We have 11 crystals of three elements and want one with an effective electron mass of 0.344 mₑ, within 0.060 mₑ. The effective electron mass is calculated for one candidate at a time, with PBE using VASP. We begin with what is already known. Earlier calculations provide the band gap for every candidate, and these values are collected here.

| candidate | structure | band gap (eV) |
|---|---|---|
| Mg6CdS7 | R-3m | 1.9 |
| YH2Cl | P6/mmm | 0.3 |
| Ga3InN4 | R3m | 0.5 |
| NbInO4 | P2/c | 3.1 |
| GaInP2 | Pca2_1 | 1.0 |
| HfGeO4 | P6_3mc | 4.5 |
| LaLuO3 | P2_1/m | 4.0 |
| Si2Ge3C5 | Cm | 0.3 |
| Ti3N2O3 | Cm | 1.6 |
| CdTiO3 | R-3 | 2.9 |
| B2SbN3 | Cm | 0.7 |

For crystals of three elements, a larger band gap has mostly gone together with a larger effective electron mass in earlier results. We use this to decide which candidate to try. The search starts with Mg6CdS7, which gives 0.427 mₑ. This is too high, so a crystal with a smaller band gap comes next: Ti3N2O3, with 1.6 eV. It gives 0.882 mₑ. Here the result for Ti3N2O3 went the wrong way, against what the rule of thumb suggests. The band gap is therefore not all that counts. We continue with the search. As the result is too high, Si2Ge3C5 was taken next because of its smaller band gap, 0.3 eV, and it gives 0.337 mₑ. With this result the search ends: this crystal is the one that was looked for.